The task: among 14 crystals that contain aluminium, find one with a formation energy of −0.58 eV/atom, give or take 0.07 eV/atom. Each candidate is calculated separately with PBEsol, using VASP.

For each candidate, the volume per atom is known from earlier calculations and is shown in the table.

| candidate | structure | volume per atom (Å³) |
|---|---|---|
| AlPt | R-3m | 14.7 |
| Hf3Cr2Al3 | P6_3/mcm | 16.4 |
| AlRh | CsCl type | 13.1 |
| Sc5Al3N8 | P-6m2 | 12.0 |
| Al2GaInSe6 | P-6m2 | 24.1 |
| Al7Pt | Pmmm | 15.5 |
| Al5Ag2IrRu | Pmm2 | 18.0 |
| AlIn2FeO6 | C2/m | 10.2 |
| ScMn4Al8 | I4/mmm | 13.9 |
| AlNiW4 | R-3m | 16.7 |
| AlNiCuRh | P4mm | 12.2 |
| Al2In4Sb3As3 | Pmm2 | 29.4 |
| Ti2AlGa | Cmmm | 15.4 |
| Al2Cu3Ag3 | R-3m | 14.2 |

Among crystals that contain aluminium, a larger volume per atom has mostly gone with a higher formation energy in earlier results, which tells us where to look.

The first candidate is AlNiW4. Its formation energy comes out as 0.82 eV/atom.

That's above the target. Next is AlIn2FeO6, whose volume per atom is smaller at 10.2 Å³, and it gives −1.55 eV/atom.

Using a linear estimate through the last two points, we aim for a volume per atom of about 12.9 Å³. That leads us to AlRh, with 13.1 Å³, and the result is −1.09 eV/atom.

From the last two results, a straight line points to a volume per atom of about 16.3 Å³. Among those left, Hf3Cr2Al3 is closest with 16.4 Å³. The calculation gives −0.20 eV/atom.

Drawing a straight line through the last two points, we expect the target near a volume per atom of 15.0 Å³. The closest candidate left is AlPt, at 14.7 Å³. Its result is −0.80 eV/atom.

A linear estimate from the last two results suggests a volume per atom of roughly 15.3 Å³. We take Ti2AlGa, whose volume per atom of 15.4 Å³ is nearest, and get −0.47 eV/atom.

At this point the exercise has a clear outcome. Following the rule, the wanted crystal should have a volume per atom from 14.7 Å³ to 15.4 Å³, but no untried candidate lies in that interval. Of the crystals we did compute, Ti2AlGa came nearest, with −0.47 eV/atom. In all, the search took six runs.